This search covers 8 crystals of space group R-3. The goal is a longitudinal speed of sound of 3.9 km/s within 0.1 km/s, and we calculate candidates one at a time using PET-OMat-S in UPET 0.3.1.

The table below lists the mean atomic mass of each candidate, which is already known.

| candidate | mean atomic mass (u) |
|---|---|
| Cu5AgSn6 | 94.8 |
| ZnNiC2O6 | 24.4 |
| Li2TaSbO6 | 41.3 |
| Pd4PtRuBi6 | 164.6 |
| MgCdC2S6 | 35.3 |
| Li2TaPO6 | 32.2 |
| Li2TaAsO6 | 36.6 |
| MgHfSe3 | 87.9 |

For crystals of space group R-3, earlier calculations suggest that the mean atomic mass and the longitudinal speed of sound tend to move in opposite directions: a higher mean atomic mass mostly means a lower longitudinal speed of sound. That guides which candidate to try. First up is Li2TaAsO6, with a longitudinal speed of sound of 7.1 km/s. The value lies above the target, and Cu5AgSn6, whose mean atomic mass of 94.8 u is higher, is tried next. The result is 3.5 km/s. Following a straight line through the two latest results, we aim for a mean atomic mass of about 88.3 u. That points to MgHfSe3 (87.9 u), which gives 3.9 km/s. This crystal meets the requirement, which finishes the search after three runs.